The question here is at which pressure the volume per atom of BaNi2As2 (I4/mmm) comes within 0.20 Å³ of 17.72 Å³. I answered it with PBEsol calculations in CP2K 2026.2. The answer has to come from runs at 0, 4, 8 and 16 GPa, as I cannot run at any other setting.

The first run, at 16 GPa, gives 16.49 Å³. So far the value is too low. Since pressure lowers the volume per atom, I moved to 4 GPa, which gives 18.74 Å³. The linear estimate from the last two runs is about 9.4 GPa. I used 8 GPa, the nearest setting available, and it gives 17.78 Å³. The result meets the target of 17.72 Å³ within the tolerance, so the search ends after three runs.